Here we search among 11 films that contain aluminium for one with an electron affinity of 2.535 eV, within 0.080 eV. Each candidate is calculated in turn with LDA in VASP 6.6.1.

For each candidate, the band gap is available from previous calculations and is listed below.

| candidate | crystal structure | film | band gap (eV) |
|---|---|---|---|
| AlGaPN(11-20) | P3m1 | 3.5 Å | 2.36 |
| ScAlN2(11-20) | R3m | 6.5 Å | 2.04 |
| InAlN2(110) | I-42d | 6.6 Å | 1.00 |
| YSc2AlN4(11-20) | R3m | 7.9 Å | 0.54 |
| Al2GaP3(11-20) | P3m1 | 3.8 Å | 1.99 |
| Al2O3(0001) | – | 9 Å, Al at the surface | 4.77 |
| Al2Ga2InAs5(010) | Imm2 | 8.1 Å | 0.89 |
| Ga3AlN4(010) | Cm | 7.9 Å | 2.03 |
| Al3As2P(100) | I-4m2 | 3.9 Å | 1.90 |
| Al3BAs4(11-20) | R3m | 7.7 Å | 0.85 |
| Al3GaAsP3(11-20) | R3m | 5.8 Å | 0.32 |

Within films that contain aluminium, earlier results show the band gaps and electron affinities mostly moving in opposite directions, with a larger band gap usually meaning a smaller electron affinity. This is what guides our choice.

1. We start with Al3GaAsP3(11-20), which gives 5.357 eV.
2. The result is above the target, so we pick a crystal with a larger band gap. Al2O3(0001), at 4.77 eV, gives 1.959 eV.
3. The value is too low. ScAlN2(11-20) has a smaller band gap, namely 2.04 eV, so it comes next, giving 2.553 eV.

This crystal meets the target of 2.535 eV within the tolerance, which ends the search after three runs.